# Matching a wanted band gap within a set of crystals of space group I-42m that contain tellurium

Among 11 crystals of space group I-42m that contain tellurium, one with a band gap of 0.9 eV, within 0.1 eV, is sought. Calculations with PBEsol in VASP are run one candidate at a time.

The table below gives the mean atomic mass of each candidate, which is already known.

| candidate | mean atomic mass (u) |
|---|---|
| MnTl2GeTe4 | 130.8 |
| GaCu2AgTe4 | 101.9 |
| BaNa2SiTe4 | 90.2 |
| Zn2GaAgTe4 | 102.3 |
| ZnCu2PbTe4 | 113.8 |
| Tl2HgSiTe4 | 143.5 |
| Zn4TeSeS2 | 66.5 |
| NaAlCd2Te4 | 98.1 |
| Mn2GaAgTe4 | 99.7 |
| ZnCdHg2Te4 | 136.2 |
| CaCu2SiTe4 | 88.2 |

Earlier results for crystals of space group I-42m that contain tellurium show a trend. Those with a higher mean atomic mass mostly have a smaller band gap. We use this to guide the choice.

We start with Zn4TeSeS2, which gives 1.2 eV. Too high. A crystal with a higher mean atomic mass is next. CaCu2SiTe4 has 88.2 u and gives 0.8 eV. This is the crystal we were looking for. No more candidates are needed.